### Search over pressure for a prescribed band gap of ZrTiGe2O6 (I4mm)

This search determines the pressure that brings the band gap of ZrTiGe2O6 (I4mm) to 1.478 eV, within 0.007 eV. Calculations use PBE and are performed in VASP. Atomic positions and cell parameters were taken from a preceding PBEsol relaxation. Runs are available only at the following settings: 0, 5, 10 and 15 GPa.

At 15 GPa, the calculated value is 1.441 eV.

The initial run, at the outermost available setting, gave a value that is too low. One side of the range is left. 10 GPa is tried next and yields 1.478 eV. At 10 GPa, with 1.478 eV, the condition is fulfilled, and the search ends after two runs.